For 12 crystals of two elements, the aim was to find one with a band gap of 7.68 eV, within 0.20 eV. The band gap was obtained one candidate at a time, with PBEsol in CP2K 2026.2. The following table lists the mean atomic mass of each candidate, as already known:

```
candidate          mean atomic mass (u)
BiO (R3m)                         112.5
KCl (rock salt)                    37.3
SnSe (rock salt)                   98.8
GeSe (rock salt)                   75.8
CO2 (I-42d)                        14.7
MoS2 (P6_3/mmc)                    53.4
GaP (zinc blende)                  50.3
TlF (I4/mmm)                      111.7
CsI (rock salt)                   129.9
MgBr2 (CdI2 type)                  61.4
LaSb (rock salt)                  130.3
SiTe2 (CdI2 type)                  94.4
```

Earlier results for crystals of two elements show that those with a higher mean atomic mass mostly have a smaller band gap, and this was used to guide the choice of candidates.

The first calculation was done for LaSb and gave a band gap of 0.00 eV. Too low, so the search moved to a lower mean atomic mass, choosing CO2 at 14.7 u. It gave 7.66 eV. This lies within the tolerance, and the search was stopped after two runs, with this crystal as the result.